Which of 12 crystals that contain boron has a longitudinal speed of sound of 6.4 km/s, within 0.2 km/s? Calculations with MACE-MPA-0 in MACE answer this, one candidate at a time. As a starting point, the following table lists the volume per atom for each candidate, as known from earlier calculations.

```
candidate	structure	volume per atom (Å³)
GeB12C2	Cm	7.98
Ta8BC3	P422	13.20
GaInB2N4	Pm	10.93
Al2GaBAs4	Pmm2	21.06
Al5BSb6	P3m1	28.03
LaNi3B2	P6/mmm	12.04
MnCo2NiB4	Pm	7.89
VMnB2	Amm2	8.57
AgGeBO4	I-4	12.46
NdFe3B4	Pm	10.71
InBAsN	P3m1	15.60
AlGaBP3	C222_1	17.44
```

Earlier results for crystals that contain boron show that those with a larger volume per atom mostly have a lower longitudinal speed of sound. This guides the choice among the candidates.

Taking InBAsN as the first candidate, we obtain a longitudinal speed of sound of 4.4 km/s. As the last result is too low, we move to VMnB2, whose volume per atom is smaller at 8.57 Å³, and obtain 8.7 km/s. A linear estimate through the last two points gives a volume per atom of about 12.33 Å³ for the target. The remaining candidate closest to this is AgGeBO4, with 12.46 Å³, and the calculation gives 5.7 km/s. A straight line through the last two results puts the target at a volume per atom of about 11.55 Å³. Of the candidates left, LaNi3B2 comes nearest, with 12.04 Å³, and it gives 6.1 km/s. This is too low, so a crystal with a smaller volume per atom comes next: GaInB2N4, whose volume per atom is 10.93 Å³. It gives 6.5 km/s. The calculation for GaInB2N4 gives 6.5 km/s, which meets the target, so GaInB2N4 is the crystal sought.